# Screening of crystals of space group P4/nmm for a target Debye temperature

A Debye temperature of 174.5 K, within 8.0 K, is sought among 9 crystals of space group P4/nmm. For this purpose, the candidates are calculated individually with SevenNet at the SevenNet-0 level.

Earlier calculations provide the volume per atom of every candidate, as summarised in the table below.

```
candidate  volume per atom (Å³)
ZrSeO                     15.38
CoPdGe                    13.70
ThSbS                     25.67
Hf2Cu3                    15.95
LaHS                      18.35
ThCo2Ge2                  16.68
ZrNbN2                    11.96
SrAgSCl                   23.54
ThSbSe                    26.95
```

Candidates were chosen with reference to earlier results for crystals of space group P4/nmm, which show that a larger volume per atom mostly goes with a lower Debye temperature.

The search is started with ZrSeO, which gives 371.6 K. With the result above the target, ThSbS is selected next for its larger volume per atom of 25.67 Å³. This yields 206.7 K. A crystal with a larger volume per atom is required because the result lies above the target. ThSbSe, with a volume per atom of 26.95 Å³, is calculated next and gives 176.4 K. This crystal is thus the one sought, and no further candidates were calculated. In total, three runs were made.